Matching a target electron affinity within a set of films with (010) faces

We search 13 films with (010) faces for an electron affinity of 3.68 eV, within 0.10 eV, and calculate the electron affinity for one candidate at a time with RPBE in VASP. We first relax all structures with PBEsol and then carry out the calculations on them.

Earlier calculations give the band gap of each candidate, as listed below.

| candidate | crystal structure | film | band gap (eV) |
|---|---|---|---|
| Ba2LaTaO6(010) | C2/m | 12.1 Å | 2.32 |
| CaH2(010) | Pnma | 3.5 Å | 3.48 |
| Sc3In2N5(010) | Immm | 9.1 Å | 1.03 |
| Pb6SeS5(010) | C2/m | 12.6 Å | 1.08 |
| HfO2(010) | P2_1/c | 10.4 Å | 1.67 |
| Rb2S(010) | Pnma | 10.1 Å | 1.47 |
| YTaO4(010) | P2_1/c | 7.4 Å | 3.61 |
| SiGe(010) | Imm2 | 6.5 Å, H-capped | 0.87 |
| Mg3ZnO4(010) | C2/m | 7.5 Å | 1.39 |
| InAlN2(010) | Pmc2_1 | 17.3 Å | 1.07 |
| PtI2(010) | P2_1/c | 17.0 Å | 0.53 |
| PtGeO3(010) | Cc | 17.6 Å | 0.45 |
| Ge2SeS(010) | Cm | 9.6 Å | 0.60 |

Earlier results show a trend for films with (010) faces. When their band gap is larger, their electron affinity is mostly smaller, so I let this guide the choice. For the first candidate, CaH2(010), we obtain 1.55 eV. The value falls short of the target. We therefore try HfO2(010), which has a smaller band gap of 1.67 eV, and obtain 1.79 eV. With the result below the target, we turn to a smaller band gap. The candidate PtGeO3(010) has a band gap of 0.45 eV and gives 5.18 eV. A linear estimate from the last two results points to a band gap of about 0.99 eV. Sc3In2N5(010) comes closest among those left, with 1.03 eV, and gives 2.82 eV. Drawing a straight line through the last two points, we find the target at a band gap of roughly 0.82 eV. We choose SiGe(010), whose band gap of 0.87 eV lies closest, and obtain 3.70 eV. That is close enough to 3.68 eV, and the search ends with this crystal.